**Search over pressure for a set density in KYS2 (R-3m)**

The aim is to find the pressure at which the density of KYS2 (R-3m) reaches 3.30 g/cm³, to within 0.01 g/cm³. Calculations with CHGNet 0.3.0+D3(BJ) in the chgnet package are used for this. No settings other than 0, 1, 2 and 3 GPa are available for calculation.

Starting at 1 GPa gives 3.23 g/cm³. The value so far is too low. Since pressure raises the density, the next setting is 3 GPa, which gives 3.36 g/cm³. A straight line through the last two runs reaches the target at about 2.1 GPa. The nearest available setting is 2 GPa, which gives 3.29 g/cm³. That meets the target of 3.30 g/cm³ within the tolerance, and the search stops after three runs.